**Search for a specific band gap among crystals of space group R-3c**

Which of the 9 crystals of space group R-3c has a band gap within 0.20 eV of 3.15 eV? I calculated the candidates in turn with mBJ, using VASP 6.6.1. Structural relaxation was carried out separately, with r2SCAN, prior to these calculations.

The mean atomic mass is already known for all candidates:

| candidate | mean atomic mass (u) |
|---|---|
| ZnCS3 | 34.7 |
| YAlO3 | 32.8 |
| NbCuO3 | 40.9 |
| CdCO3 | 34.5 |
| NiCO3 | 23.7 |
| AgNO3 | 34.0 |
| NaTaO3 | 50.4 |
| In2O3 | 55.5 |
| MnCO3 | 23.0 |

For crystals of space group R-3c, previous results indicate that the mean atomic mass and the band gap tend to move in opposite directions: where the mean atomic mass is higher, the band gap is mostly smaller. This informs the order of candidates.

The first candidate is MnCO3, with a calculated band gap of 4.53 eV.

The value is too high. Moving to a higher mean atomic mass, the next candidate was YAlO3, with 32.8 u, and it gave 6.10 eV.

The rule of thumb failed for YAlO3, whose result lies further from the target. Clearly the mean atomic mass is not the only influence. Since the result is above the target, I chose a crystal with a higher mean atomic mass, namely In2O3 (55.5 u), which gave 3.18 eV.

This is the crystal in question, and the search ends after three runs.